# Finding the biaxial strain in the (0001) plane that gives Zr5CdPb3 (P6_3/mcm) a chosen density

Calculations with MACE-MPA-0 in MACE are used to find the biaxial strain in the (0001) plane at which the density of Zr5CdPb3 (P6_3/mcm) comes to 9.552 g/cm³, within 0.010 g/cm³. Calculations can be run only at the settings -1, -0.5, 0, +0.5 and +1 %, so the answer has to be taken from among these values.

The first run, at 0 %, gives 9.495 g/cm³.
It is known that stretching a crystal usually lowers its density. As the value obtained so far is too low, the search moves to -1 %, and the result there is 9.619 g/cm³.
A linear estimate from the last two results places the target near -0.46 %, so the next run is at -0.5 %, the closest setting. It gives 9.557 g/cm³.
This is within the tolerance of the target, so the search ends after three runs.